Which of the 14 films that contain aluminium has an ionisation energy of 5.1 eV, within 0.1 eV? To answer this, candidates were calculated one after another with r2SCAN in the unnamed plane-wave code.

The table below gives the band gap of every candidate as known from previous calculations.

| candidate | crystal structure | film | band gap (eV) |
|---|---|---|---|
| Sr3Al2O6(101) | I4/mmm | 11.0 Å | 2.8 |
| AlBPN(11-20) | P3m1 | 6.3 Å | 2.2 |
| Al5As2P3(100) | Imm2 | 7.9 Å | 1.7 |
| Al3As2P(11-20) | P3m1 | 8.0 Å | 1.6 |
| Al4GaAs5(010) | Cm | 8.0 Å | 1.5 |
| Al8SiSnC4(11-20) | – | 7 Å, Sn at the surface | 0.3 |
| ZnAlNO(100) | Pca2_1 | 8.2 Å | 2.2 |
| AlGaPN(11-20) | R3m | 10.3 Å | 0.4 |
| YSc3Al2In3N9(010) | – | 7 Å, Al at the surface | 1.2 |
| Al5GaN6(10-10) | P31m | 9.4 Å | 3.4 |
| ScZnAlO4(11-20) | R3m | 8.0 Å | 3.6 |
| AlGa2N3(100) | Imm2 | 4.7 Å | 1.7 |
| Al2Ga2InSb5(11-20) | R3m | 8.8 Å | 1.0 |
| AlGaIn3Sb5(11-20) | R3m | 4.5 Å | 1.4 |

Among films that contain aluminium, earlier results show that a larger band gap generally goes with a higher ionisation energy. This trend guided the choice of candidates.

ScZnAlO4(11-20) was calculated first, with an ionisation energy of 6.0 eV. Since the value was too high, AlBPN(11-20) was calculated next, its band gap of 2.2 eV being smaller. The result was 5.4 eV. A straight line through the last two results places the target at a band gap of about 1.5 eV. Of the remaining candidates, Al4GaAs5(010) (1.5 eV) comes closest, and it gave 5.6 eV. The calculation for Al4GaAs5(010) moved the result in the wrong direction, showing that other factors besides the band gap play a part. The search went on. Since the value was too high, AlGaPN(11-20) was calculated next, its band gap of 0.4 eV being smaller. The result was 4.6 eV. A linear estimate based on the two latest results puts the target near a band gap of 1.0 eV. The nearest remaining candidate is Al2Ga2InSb5(11-20), with 1.0 eV, which yielded 4.9 eV. Joining the last two results by a straight line gives a band gap of approximately 1.4 eV for the target. The candidate nearest to this, AlGaIn3Sb5(11-20) (1.4 eV), returned 5.1 eV. This crystal thus satisfies the target of 5.1 eV and concludes the search.